The task is to find, among 11 crystals that contain vanadium, a crystal with a mean nearest-neighbour distance of 2.59 Å, to within 0.03 Å. Each candidate is calculated separately with LDA in SIESTA. We start from what is known. The following table lists the mean atomic mass of each candidate.

```json
[
  {"candidate": "V2N (P-31m)", "mean atomic mass (u)": 39},
  {"candidate": "VMo3N4 (P2/m)", "mean atomic mass (u)": 49},
  {"candidate": "VMnBi2Br2 (Pm)", "mean atomic mass (u)": 114},
  {"candidate": "VO2 (rutile)", "mean atomic mass (u)": 28},
  {"candidate": "TaVWMoO11 (R3m)", "mean atomic mass (u)": 46},
  {"candidate": "Ti2NbVO8 (C2/m)", "mean atomic mass (u)": 31},
  {"candidate": "Ti3VSi8 (C222)", "mean atomic mass (u)": 35},
  {"candidate": "VMnPN (Cc)", "mean atomic mass (u)": 38},
  {"candidate": "VNi2 (Immm)", "mean atomic mass (u)": 56},
  {"candidate": "V3Sb2 (R-3m)", "mean atomic mass (u)": 79},
  {"candidate": "V3InCu3Pd (P4mm)", "mean atomic mass (u)": 71}
]
```

A trend from earlier results guides the choice. Among crystals that contain vanadium, those whose mean atomic mass is higher mostly have a mean nearest-neighbour distance that is larger. Our first calculation is for Ti3VSi8. The mean nearest-neighbour distance is 2.48 Å. That is too low, so next we pick a crystal with a higher mean atomic mass: TaVWMoO11, at 46 u. It gives 1.78 Å. For TaVWMoO11 the value went the wrong way, although the rule of thumb said otherwise. The mean atomic mass alone does not decide the outcome, and we continue. We are below the target, so the next crystal should have a higher mean atomic mass. VMnBi2Br2 fits, with 114 u, and gives 2.59 Å. That is close enough to 2.59 Å, and the search ends with this crystal.